The aim was to find the strain along [001] under uniaxial stress for which BeCl2 (Ibam) has an effective hole mass of 2.755 mₑ, to a tolerance of 0.010 mₑ. Calculations were carried out with LDA in GPAW 26.7.0 with local orbitals. Prior to these calculations, all structures were relaxed with r2SCAN+D3(BJ). Runs are available at 0, +1.5, +3 and +4.5 % and at no other settings.

An initial calculation at +1.5 % returned 2.832 mₑ.

The value is too high, and one point alone does not indicate the direction of the trend. A second run at +4.5 % gave 2.678 mₑ.

A straight line through the last two points reaches the target at about +3.0 %. The nearest available setting is +3 %, which gave 2.751 mₑ.

With this value inside the tolerance, the search was concluded.